The question here is which of 13 crystals of two elements has a minimum direct gap of 1.37 eV, within 0.30 eV, where the minimum direct gap is calculated with AM05 in Elk one candidate at a time. The crystal structures used here had been relaxed beforehand with PBE. For guidance, the table below gives the known mean atomic mass of each candidate.

<table>
<tr><th>candidate</th><th>mean atomic mass (u)</th></tr>
<tr><td>La2O3 (P-3m1)</td><td>65.16</td></tr>
<tr><td>ZnSe (wurtzite)</td><td>72.18</td></tr>
<tr><td>BN (wurtzite)</td><td>12.41</td></tr>
<tr><td>LuF3 (P-3m1)</td><td>57.99</td></tr>
<tr><td>MgTe (zinc blende)</td><td>75.95</td></tr>
<tr><td>In2Se3 (Imm2)</td><td>93.31</td></tr>
<tr><td>ZnTe (wurtzite)</td><td>96.49</td></tr>
<tr><td>HgTe (P3_221)</td><td>164.09</td></tr>
<tr><td>ZrS2 (P4_2/nmc)</td><td>51.78</td></tr>
<tr><td>InP (zinc blende)</td><td>72.90</td></tr>
<tr><td>RbBr (rock salt)</td><td>82.69</td></tr>
<tr><td>SnC (P6_3mc)</td><td>65.36</td></tr>
<tr><td>RbF (rock salt)</td><td>52.23</td></tr>
</table>

For crystals of two elements, earlier results suggest that the mean atomic mass and the minimum direct gap mostly move in opposite directions, so those with a higher mean atomic mass tend to have a smaller minimum direct gap. This guides the choice.

Starting with RbBr, the minimum direct gap is 4.27 eV.

The target lies below this value. The next crystal should have a higher mean atomic mass, and ZnTe, at 96.49 u, is chosen. Its result is 1.07 eV.

This is the crystal we were looking for, so the search ends here, after two runs.